This brief looks for the biaxial strain in the (001) plane at which InP (zinc blende) has a maximum zone-centre phonon frequency without LO shift of 338.4 cm⁻¹, to within 0.7 cm⁻¹. The calculations use GFN1-xTB and are run with tblite 0.8.0. For reference, the available settings are -1, 0, +1 and +2 %, and no others.

We begin at +1 %, which gives 329.0 cm⁻¹.

The value is below the target, and a single run cannot tell the direction, so we try +2 % next. The result is 324.7 cm⁻¹.

From the last two runs, a linear estimate gives roughly -1.2 %. The next run is at -1 %, the nearest available setting, with a result of 338.5 cm⁻¹.

The result meets the target within the tolerance, which ends the search after three runs.